The task is to find, among 8 crystals of space group P1, a crystal whose band gap is 5.66 eV within 0.20 eV. Calculations with B3LYP in VASP treat one candidate after another. A relaxation with PBEsol preceded these calculations and fixed the structures.

For every candidate, the mean atomic mass is known in advance:

```
candidate    mean atomic mass (u)
In10SbAs6P3                    91
WMo3O12                        41
SiGeSnO6                       35
Li4H4SeSO10                    15
HfSi4GeN8                      34
Mg3ZnSi4N8                     23
MgZn3Si4N8                     28
ZnCd3HgTe5                    124
```

Among crystals of space group P1, a higher mean atomic mass has mostly gone with a smaller band gap in earlier results, and the search uses this. The first candidate is HfSi4GeN8, with a band gap of 4.28 eV. Since the value falls short of the target, Li4H4SeSO10 follows, with a lower mean atomic mass of 15 u. It yields 6.57 eV. Based on a straight line through the last two values, the target lies at a mean atomic mass of approximately 23 u. The closest candidate not yet calculated is Mg3ZnSi4N8, at 23 u, and its result is 5.73 eV. This result lies within the tolerance, which identifies the crystal being searched for.